I wanted to find, among 11 iron-doped crystals that contain selenium, one with a change in volume per atom of -1.720 % give or take 0.100 %. Each candidate was calculated in turn with r2SCAN+rVV10 in VASP 6.6.1.

For each candidate, the distance to the site's neighbours is known from earlier calculations and is shown below.

| candidate | crystal structure | defect | mean distance to neighbours (Å) |
|---|---|---|---|
| Pt4Se7S | Pm | Fe-doped, cell of 24 atoms | 2.38 |
| WSe2 | P6_3/mmc | Fe-doped, cell of 24 atoms | 2.48 |
| Mo2Te2SeS | P3m1 | Fe-doped, cell of 24 atoms | 2.65 |
| Pt2Se3S | P3m1 | Fe-doped, cell of 24 atoms | 2.38 |
| NbMoTeSe3 | P3m1 | Fe-doped, cell of 24 atoms | 2.54 |
| NiTeSe | P3m1 | Fe-doped, cell of 27 atoms | 2.54 |
| SiSe2 | Ibam | Fe-doped, cell of 36 atoms | 2.34 |
| NbMoSe3S | P3m1 | Fe-doped, cell of 36 atoms | 2.47 |
| PtSe2 | CdI2 type | Fe-doped, cell of 27 atoms | 2.43 |
| W2Mo2Se7S | P3m1 | Fe-doped, cell of 36 atoms | 2.51 |
| ZrSe2 | CdI2 type | Fe-doped, cell of 27 atoms | 2.51 |

In earlier results for iron-doped crystals that contain selenium, the ones with a larger distance to the site's neighbours mostly had a larger change in volume per atom, which is what I used here.

For Fe-doped Mo2Te2SeS, my first candidate, the change in volume per atom is -0.382 %. Since the value is too high, the next choice is Fe-doped NbMoTeSe3, whose distance to the site's neighbours is smaller at 2.54 Å. The result is -1.706 %. This crystal is the one I was searching for.